The task is to determine at which biaxial strain in the (11-20) plane the volume per atom of KNbO3 (R3m) comes to 13.39 Å³ within 0.03 Å³. Each run is an AM05 calculation in VASP. Only the settings -2, -1, 0, +1 and +2 % are open to calculation, so the search proceeds over this list alone.

At 0 %, the starting point, the result is 13.23 Å³. At this stage the value is too low. It is known that stretching a crystal usually gives it more volume, and so the setting +2 % should bring the value closer to the target. The run gives 13.60 Å³. A linear estimate from the last two points puts the target at roughly +0.9 %, so the next run is at +1 %, the nearest setting we can use. It yields 13.41 Å³. The result is within the tolerance of the target, so we stop here, having made three runs.